## SrCaTi2O6 (I-42m): setting the band gap by adjusting the biaxial strain in the (001) plane

You wanted to know what biaxial strain in the (001) plane brings the band gap of SrCaTi2O6 (I-42m) to 2.739 eV, give or take 0.010 eV. I ran rSCAN calculations in GPAW 26.7.0 to find out. The crystal structures themselves come from an earlier relaxation with PBEsol. The calculations can only be run at -4.5, -3, -1.5 and 0 %.

I started at −3 %, which gave 2.799 eV. Since the result is above the target and one run says nothing about the direction, I ran a second calculation at 0 %, which came to 2.646 eV. A linear estimate from the last two points puts the target at roughly −1.8 %, so the next run was at −1.5 %, the closest available setting, giving 2.736 eV. That falls within the tolerance, so no further runs were needed.

In case it's useful, here is the full set of runs, in the order they were done.

| strain (%) | band gap (eV) |
|---|---|
| −3 | 2.799 |
| 0 | 2.646 |
| −1.5 | 2.736 |